For CsRbCd2F6 (Fm-3m), the strain along [111] under uniaxial stress is changed until the transverse strain is -0.30 %, within 0.07 %. All runs are done with PBE in GPAW. Only the values -2, -1, +1 and +2 % can be sampled in the calculations.

We start at +2 %. The result is -0.68 %. The last value was too low. It is known that a crystal that is stretched in one direction usually shrinks across it. This points to -1 % as the next setting. The run gave 0.34 %. A linear estimate from the last two runs puts the target near +0.9 %. The closest setting is +1 %. It gives -0.34 %. This meets the target of -0.30 % within the tolerance. The search ends.